My aim was a crystal with a volume per atom of 22.90 Å³, within 0.80 Å³, chosen from 16 crystals of space group Pm. I calculated each candidate's volume per atom in turn with LDA in CP2K 2026.2.

For every candidate, the mean atomic mass is already known:

```
candidate      mean atomic mass (u)
Al5InAs6                      58.27
Co2Ni2Si3Ge                   49.02
Bi2Sb6Te6SeS5                107.67
ZnHg3TeSe2S                  123.09
Co2Ni2SiGe3                   60.15
InFeH2Se4                     61.07
AlIn3AsN3                     61.05
Hg2Pb2Te3Se                  159.67
MgZnO2                        30.42
AlGaAsP                       50.65
AlBSbAs                       58.62
AlGaIn2Sb4                   101.67
AlGa5As6                      68.76
Al5InSb5As                    77.79
AlGa2InBi2As2                106.13
Si7PbC8                       31.24
```

Earlier results offer a useful hint for crystals of space group Pm. Those with a higher mean atomic mass mostly also have a larger volume per atom, so I chose with that in mind.

The first candidate is Al5InSb5As, and its volume per atom comes out as 28.16 Å³. The value is too high, so the next candidate has a lower mean atomic mass: AlGaAsP, at 50.65 u, giving 21.03 Å³. Fitting a straight line to the last two results suggests a mean atomic mass of about 57.77 u. The nearest remaining candidate, Al5InAs6 with 58.27 u, gives 23.11 Å³. That meets the target of 22.90 Å³, so this crystal is the one.